**Finding the pressure that gives CF4 (C2/c) a chosen energy of the first bright exciton**

The pressure is varied until the energy of the first bright exciton of CF4 (C2/c), calculated with HSE06+BSE in VASP 6.6.1, lies within 0.1 eV of 10.1 eV. The structures were relaxed beforehand with HSE06+D3. Calculations are available only at 0, 2, 4 and 8 GPa.

At 8 GPa, the first run gives 10.4 eV. At the first setting, which lies at one end of those available, the value is too high. It follows that the next candidate is 4 GPa. This run gives 10.2 eV. The search therefore ends, since the result is within the tolerance.